Goal: the biaxial strain in the (010) plane where Si2GeSn (Pm)'s density comes to 4.07 g/cm³, within 0.01 g/cm³. Calculations are done with r2SCAN in the unnamed code. The available settings are 0, +1.5, +3 and +4.5 %, and no others.

We begin at 0 % and get 4.25 g/cm³.

So far the value is too high. Since stretching a crystal usually lowers its density, we move to +3 %. The result is 4.06 g/cm³. That is close enough. The search took two runs.